The task is to find the strain along [001] under uniaxial stress at which ZrO2 (I4_1/amd) has a uniaxial stress of −0.98 GPa, to within 0.20 GPa. The calculations use rigid-ion Morse in LAMMPS. The choice of settings is limited to -1, -0.5, +0.5 and +1 %.

At +1 %, the first calculation yields 1.79 GPa. It is known that more stretching needs more tensile stress. The value so far is too high, so the next run uses −0.5 %, with a result of −0.90 GPa. This falls within the tolerance. The search is complete after two runs.